Matching a desired effective hole mass among crystals that contain gallium

The task is to pick out, among 11 crystals that contain gallium, one with an effective hole mass of 0.38 mₑ, within 0.02 mₑ. Each candidate is calculated in turn with PBEsol in PySCF. For every candidate, the band gap is known from previous calculations, as the following table shows.

```
candidate       structure  band gap (eV)
Al2GaSbAs2          I-4m2          0.889
Al2GaBP2N2             Pm          0.758
Al3GaSb2As2          Cmm2          0.333
GaBSbP               P3m1          0.540
Al10GaInN12          C2/m          3.294
YScGaN3              P3m1          0.714
LiGaC        half-Heusler          1.056
AlGaPN             Pmc2_1          0.670
ScGaN2               P3m1          2.125
Al3GaSbAs3            R3m          0.528
GaN              wurtzite          1.816
```

Among crystals that contain gallium, the band gap and the effective hole mass tend to rise together in earlier results, so a larger band gap points to a larger effective hole mass. This helps decide where to look.

1. The calculation begins with Al3GaSb2As2 and returns 0.14 mₑ.
2. The value lies below the target. A larger band gap is needed, and AlGaPN, with 0.670 eV, gives 0.39 mₑ.

This result is close enough to the target of 0.38 mₑ, which makes this crystal the one sought.